Which share of N replaced by B gives Ti3CN2 (P-3m1) the right distance to the site's neighbours

The question here is at which share of N replaced by B the distance to the site's neighbours of Ti3CN2 (P-3m1) reaches 2.1463 Å, within 0.0050 Å. We'll answer it with PET-OMat-S calculations in UPET. We can only run it at 0, 5.56, 12.5 and 25 %, so those are the settings to pick from.

The first run, at 12.5 %, gives 2.1674 Å. We're over the target. To see which way things go, we try 5.56 %, and that gives 2.1648 Å. The last step went the right way but not far enough, so we go further, to 0 %. That gives 2.1444 Å. That's within the tolerance of the target, so we can stop here. For the record, interpolation between the runs puts exactly 2.1463 Å at about 0.52 %.

Here is the whole sequence of runs, first to last.

```
share replaced (%)  mean distance to neighbours (Å)
12.5                                         2.1674
5.56                                         2.1648
0                                            2.1444
```